**Selecting from crystals of space group P3m1 that contain sulfur by maximum zone-centre phonon frequency without LO shift**

This search looks through 11 crystals of space group P3m1 that contain sulfur for a maximum zone-centre phonon frequency without LO shift of 310.2 cm⁻¹, within 4.0 cm⁻¹. I ran PET-OMat-S calculations in UPET for one candidate after another.

The candidates and their known mean atomic mass are as follows.

```json
[
  {"candidate": "ZnHg2SeS2", "mean atomic mass (u)": 101.6},
  {"candidate": "ZnSnSeS", "mean atomic mass (u)": 73.8},
  {"candidate": "ZnCd5Se4S2", "mean atomic mass (u)": 84.0},
  {"candidate": "CuSbS2", "mean atomic mass (u)": 62.4},
  {"candidate": "Zn2TeS", "mean atomic mass (u)": 72.6},
  {"candidate": "Zn6Te2SeS3", "mean atomic mass (u)": 68.6},
  {"candidate": "Zn3Cd3SeS5", "mean atomic mass (u)": 64.4},
  {"candidate": "MgPb2Se2S", "mean atomic mass (u)": 104.8},
  {"candidate": "Hg2TeS", "mean atomic mass (u)": 140.2},
  {"candidate": "MgZn2HgS4", "mean atomic mass (u)": 60.5},
  {"candidate": "Hg3SeS2", "mean atomic mass (u)": 124.1}
]
```

Earlier results for crystals of space group P3m1 that contain sulfur show that those with a higher mean atomic mass mostly have a lower maximum zone-centre phonon frequency without LO shift. I use this to guide the choice.

I began with Zn2TeS, whose maximum zone-centre phonon frequency without LO shift I calculated as 273.4 cm⁻¹.

To bring the value up, I picked CuSbS2, with a lower mean atomic mass (62.4 u), and got 306.9 cm⁻¹.

This crystal is the one I was looking for.